Which of the crystals with the Heusler structure has the wanted elastic constant C44

The question here is which of 15 crystals with the Heusler structure has an elastic constant C44 of 169 GPa, within 4 GPa. The elastic constant C44 is calculated with PET-OMat-S in UPET 0.3.1, one candidate at a time. The mean nearest-neighbour distance of each candidate is known from earlier calculations and is listed below.

```
candidate  mean nearest-neighbour distance (Å)
Al2NiAg                                 2.6372
ZnNi2Pb                                 2.6819
MnRh2Si                                 2.5877
Ta2InMo                                 2.8711
ScInCu2                                 2.7751
ScZr2Al                                 3.0136
Ni2RuGe                                 2.5294
NaLi2As                                 2.7858
CdCu2Pb                                 2.8940
Ni2AgGe                                 2.5844
Ca2HgSb                                 3.3221
TiBeCo2                                 2.4177
FeNi2Sb                                 2.5987
MnFe2Si                                 2.4159
KNa2Sb                                  3.3819
```

Earlier results for crystals with the Heusler structure show that those with a larger mean nearest-neighbour distance mostly have a lower elastic constant C44. This guides the choice of the next candidate.

First we calculate FeNi2Sb, which gives 43 GPa. Since the value falls short of the target, TiBeCo2 was taken next because of its smaller mean nearest-neighbour distance of 2.4177 Å. The result is 101 GPa. The value lies below the target. The next candidate, MnFe2Si, has a smaller mean nearest-neighbour distance of 2.4159 Å and yields 167 GPa. That matches the target of 169 GPa, so this crystal is the one sought.